**Adjusting the pressure to reach a target density in MgPbSeS (R3m)**

For MgPbSeS (R3m), we want to find the pressure at which the density comes to 5.291 g/cm³, within 0.030 g/cm³. We answer this with calculations using PBE in Quantum ESPRESSO 7.5. Only the following settings are open to us for calculations: 0, 2, 4 and 6 GPa. Any answer must come from one of these.

As a starting point we choose 0 GPa, and the calculation gives 5.040 g/cm³. The value so far is too low. We know that pressure raises the density, so the next setting should lie on the side this points to. We try 4 GPa, which gives 5.502 g/cm³. A linear estimate from the last two runs puts the target at about 2.2 GPa. The nearest setting we can use is 2 GPa, which gives 5.288 g/cm³. Because this is within the tolerance, the search is finished after three runs.